## Search over strain along [11-20] under uniaxial stress for a set density in Sr2Au2AsP (P-6m2)

For Sr2Au2AsP (P-6m2), at which strain along [11-20] under uniaxial stress does the density come to 7.584 g/cm³ within 0.006 g/cm³? This is settled by MACE-MPA-0 calculations in MACE. Runs can only be done at -1.2, 0, +1.2 and +2.4 %. Nothing in between is available.

At 0 % the calculation returns 7.667 g/cm³.

Because stretching a crystal usually lowers its density, and the current value is too high, +2.4 % is the setting to try next. It gives 7.586 g/cm³.

Inside the tolerance, so no further runs are needed. Two runs in all.